Finding a chosen formation energy in one of the crystals that contain iron

Goal: find among 10 crystals that contain iron one with a formation energy of −0.503 eV/atom within 0.080 eV/atom. Candidates are calculated one after another using PBEsol in VASP.

Known mean nearest-neighbour distances from earlier calculations, listed by candidate:

| candidate | structure | mean nearest-neighbour distance (Å) |
|---|---|---|
| FeHO2 | C2/c | 1.56 |
| Ta2FeCuO7 | C2 | 1.89 |
| VFeCu2Sb2 | P4mm | 2.63 |
| NaLaTaFeO6 | F-43m | 2.05 |
| MnFe2O4 | spinel | 1.94 |
| Fe5Ni2Pt3 | P4/mmm | 2.56 |
| Ti4FeRe3 | Im-3m | 2.64 |
| FeNi6Sb | P4/mmm | 2.48 |
| VAlFe2 | Heusler | 2.44 |
| MnFe2Ni7Pd2 | Pmm2 | 2.49 |

Among crystals that contain iron, a larger mean nearest-neighbour distance mostly goes with a higher formation energy. This is known from earlier results. The search uses it to pick candidates.

1. NaLaTaFeO6 is calculated first. It gives −2.544 eV/atom.
2. Too low. So the next pick has a larger mean nearest-neighbour distance. Ti4FeRe3, with 2.64 Å, gives −0.397 eV/atom.
3. Linear estimate: mean nearest-neighbour distance about 2.61 Å. Closest left: VFeCu2Sb2, at 2.63 Å. Value: 0.221 eV/atom.
4. VFeCu2Sb2 went the wrong way. So the mean nearest-neighbour distance alone does not decide the result. The search continues. As the result is too high, the search moves to a smaller mean nearest-neighbour distance, choosing VAlFe2 (2.44 Å). This gives −0.479 eV/atom.

The target was −0.503 eV/atom. This crystal meets it. No further candidates are needed.